Finding the right share of Pd replaced by Au for the mean nearest-neighbour distance of PdPt4 (R-3m)

For PdPt4 (R-3m), we want a mean nearest-neighbour distance of 2.7943 Å (within 0.0010 Å) and ask which share of Pd replaced by Au gives it. Calculations with PBE in VASP were used to find out. Our choice was restricted to the settings we could actually run, which were 0, 33.3, 66.7 and 100 %.

The run at 0 % comes out at 2.7921 Å. The value from the first run, at the extreme setting, was too low. With only one direction left to go, we moved on to 66.7 %. This run gave 2.7992 Å. From a straight line through the last two runs we expect the target at about 21 %. The nearest setting is 33.3 %, giving 2.7971 Å. The target of 2.7943 Å lies between the results for 0 % and 33.3 %, which are neighbouring settings, but neither result is within the tolerance. The closest one is 0 % with 2.7921 Å. A straight line between the two results would reach the target at about 15 %.